One at a time, 9 crystals that contain sodium are calculated with PBEsol in Quantum ESPRESSO 7.5 until one has a minimum direct gap of 1.17 eV, within 0.20 eV. The structures were relaxed beforehand with PBE. The table lists the known mean atomic mass of every candidate.

| candidate | mean atomic mass (u) |
|---|---|
| Na2S (P6_3/mmc) | 26 |
| NaBiTe2 (R-3m) | 122 |
| NaInTe2 (I4/mcm) | 98 |
| KNa2SbCl6 (P4/m) | 42 |
| BaNaGaF6 (P312) | 38 |
| Na2BrCl (R-3m) | 40 |
| CsNaF2 (R-3m) | 48 |
| NaLaZr2O6 (Imm2) | 44 |
| NaLiB2O4 (I-4) | 14 |

Earlier results for crystals that contain sodium show that those with a higher mean atomic mass mostly have lower values of minimum direct gap. This guides the choice.

Calculated first, Na2S gives 1.60 eV.

This is more than the target, which points toward a higher mean atomic mass. BaNaGaF6, with 38 u, gives 5.96 eV.

Against the rule of thumb, BaNaGaF6 moved the result away from the target. The mean atomic mass alone does not decide, and the search continues. Since the value exceeds the target, the search moves to a higher mean atomic mass. NaBiTe2, at 122 u, gives 1.20 eV.

This crystal is the one looked for, found after three runs.